# Picking one of the crystals of space group Cm by its formation energy

Using r2SCAN in VASP 6.6.1, I went through 14 crystals of space group Cm one at a time to find one with a formation energy of -0.700 eV/atom, allowing 0.100 eV/atom. The mean nearest-neighbour distance of each candidate was already known from earlier calculations:

| candidate | mean nearest-neighbour distance (Å) |
|---|---|
| Si2Ge9Sn | 2.44 |
| Al3Ga2P5 | 2.36 |
| Sc3Al3Ga2N8 | 2.04 |
| TaNb3N5 | 2.11 |
| Ge4Sn4Te7Se | 2.83 |
| AlCdAgTe3 | 2.68 |
| YAlO3 | 1.94 |
| Zr2HfNbO8 | 2.05 |
| In2PN | 2.27 |
| GaIn4BP6 | 2.34 |
| Ga4As3F3 | 2.12 |
| Ta2W4CN5 | 2.19 |
| Zn5Te4Se | 2.57 |
| Nb2O5 | 1.92 |

Among crystals of space group Cm, earlier results showed mean nearest-neighbour distance and formation energy mostly rising together: a larger mean nearest-neighbour distance usually meant a higher formation energy. This guided the choice.

The search began with Nb2O5, for which I got -2.895 eV/atom. The result was below the target, so the next candidate needed a larger mean nearest-neighbour distance. I chose Al3Ga2P5 (2.36 Å), which gave -0.654 eV/atom. With this crystal inside the tolerance, the search was complete after two runs.